Dependence of the density of ScS (rock salt) on the biaxial strain in the (111) plane

At what biaxial strain in the (111) plane does the density of ScS (rock salt) come to 3.510 g/cm³, within 0.008 g/cm³? To find out, calculations were run with r2SCAN in GPAW 26.7.0. Calculations are available only at the settings 0, +1.5, +3 and +4.5 %.

The search begins at 0 %, where the result is 3.616 g/cm³. It is established that stretching a crystal usually lowers its density. Since the value so far is too high, the search moved to +1.5 %, where the calculation gave 3.562 g/cm³. The last two results, joined by a straight line, point to about +2.9 %. Since the nearest available setting is +3 %, the next run is made there. It gives 3.509 g/cm³. This meets the target of 3.510 g/cm³ within the tolerance, and the search concludes after three runs.